The question is this. At which share of In replaced by Al does the lattice parameter b of ScInN2 (Cm) reach 3.2640 Å, within 0.0100 Å? Calculations with r2SCAN in VASP will answer it. Runs are possible at 0, 33.3, 66.7 and 100 %, and at no other setting.

A first calculation at 33.3 % yields 3.1922 Å.

The result lies too low. A single run cannot tell us the direction. A second run at 0 % gives 3.2577 Å. This lies within the tolerance of the target, so the search ends.